The biaxial strain in the (111) plane is varied until the density of BaSrTi2O6 (Fm-3m) equals 5.55 g/cm³ to within 0.01 g/cm³. Each run is a calculation with rigid-ion Morse in LAMMPS 22 Jul 2025. Runs can be carried out at 0, +1, +2 and +3 % only.

An initial calculation at +1 % yields 5.47 g/cm³.
The present value is too low. As stretching a crystal usually lowers its density, the appropriate next setting is 0 %. The calculation at this setting gives 5.55 g/cm³.
The deviation from 5.55 g/cm³ is within the tolerance. The search is therefore complete after two runs.